Which of 11 films that contain iron has a density of states near the Fermi level of 0.64 states/eV per atom, within 0.01 states/eV per atom? The density of states near the Fermi level is calculated with PBE in GPAW, one candidate at a time. The mean nearest-neighbour distance of each candidate is known from earlier calculations, as listed below.

| candidate | crystal structure | film | mean nearest-neighbour distance (Å) |
|---|---|---|---|
| Fe2Au3(001) | – | 10 Å, Fe at the surface | 2.74 |
| Nb5Mn3Fe2(010) | – | 11 Å, Fe at the surface | 2.56 |
| FeGe(10-10) | P6/mmm | 15.7 Å | 2.45 |
| FeB(001) | Pnma | 8.0 Å | 1.92 |
| Fe3Co(010) | Cmmm | 4.0 Å | 2.41 |
| FeCo(100) | C2/m | 16.9 Å | 2.42 |
| MnGaFePt(110) | F-43m | 8.5 Å | 2.57 |
| FeCo2(0001) | CdI2 type | 6.2 Å | 2.49 |
| Fe2Ni(10-10) | – | 10 Å, Fe at the surface | 2.40 |
| Fe3Pt(111) | Cu3Au type | 8.6 Å | 2.62 |
| Fe2Co(110) | Cmme | 4.6 Å | 2.41 |

Earlier results for films that contain iron show that those with a larger mean nearest-neighbour distance mostly have a higher density of states near the Fermi level. This guides the choice.

With Fe2Co(110) as the starting point, the result is 1.05 states/eV per atom. Too high. Turning to a smaller mean nearest-neighbour distance, the next candidate is FeB(001) (1.92 Å), which gives 0.64 states/eV per atom. With a result matching 0.64 states/eV per atom, this crystal is the one looked for. It took two runs.